**Which of the films with (100) faces reaches a wanted minimum direct gap**

Which of 11 films with (100) faces has a minimum direct gap of 1.253 eV, within 0.040 eV? I calculate the minimum direct gap with PBEsol in VASP, one candidate at a time. For each candidate, the mean nearest-neighbour distance is available from earlier calculations:

| candidate | crystal structure | film | mean nearest-neighbour distance (Å) |
|---|---|---|---|
| Ga2O3(100) | C2/m | 17.9 Å | 1.8667 |
| InAlN2(100) | Pna2_1 | 14.3 Å | 1.9196 |
| Al3SbAs2(100) | Imm2 | 10.3 Å | 2.4807 |
| Cd3TeSeS(100) | Imm2 | 4.4 Å | 2.5426 |
| Cd5TeSe2S2(100) | Imm2 | 6.4 Å | 2.5460 |
| Ga2In3P5(100) | C2 | 9.0 Å | 2.4226 |
| In5P3N2(100) | Imm2 | 3.9 Å | 2.2386 |
| Zn5TeS4(100) | I-4m2 | 5.9 Å | 2.3100 |
| Ga2PN(100) | Pmn2_1 | 5.2 Å | 1.9967 |
| TiO2(100) | P4_2/mnm | 6.9 Å | 1.8691 |
| ScGaO3(100) | C2/m | 18.8 Å | 1.8859 |

In earlier results for films with (100) faces, the minimum direct gap mostly falls as the mean nearest-neighbour distance rises, so a larger mean nearest-neighbour distance points to a smaller minimum direct gap. I picked candidates on that basis. Ga2O3(100) comes first, and its minimum direct gap is 2.208 eV. To bring the value down, I pick Zn5TeS4(100), with a larger mean nearest-neighbour distance (2.3100 Å), and get 1.406 eV. The last two results, joined by a straight line, suggest a mean nearest-neighbour distance of about 2.3946 Å. I take Ga2In3P5(100) (2.4226 Å) as the nearest candidate left and get 1.244 eV. So this crystal is the one I was looking for, found after three runs.